Worked example: the share of Ta replaced by W at which Ta (bcc) reaches a given volume per atom

At what share of Ta replaced by W does the volume per atom of Ta (bcc) reach 16.84 Å³, to within 0.10 Å³? We answer this with calculations using PET-MAD-S 1.6 in UPET 0.3.1. It should be borne in mind that the computations are limited to 0, 25, 50, 75 and 100 %.

At 75 % the calculation gives 16.37 Å³. Since the result is too low and its trend is not yet known, a second calculation is carried out at 100 %, giving 15.94 Å³. From a linear estimate, about 48 % should hit the target. The closest available setting is 50 %, and its result is 16.85 Å³. That result is close enough to the target of 16.84 Å³, and the search ends after three runs.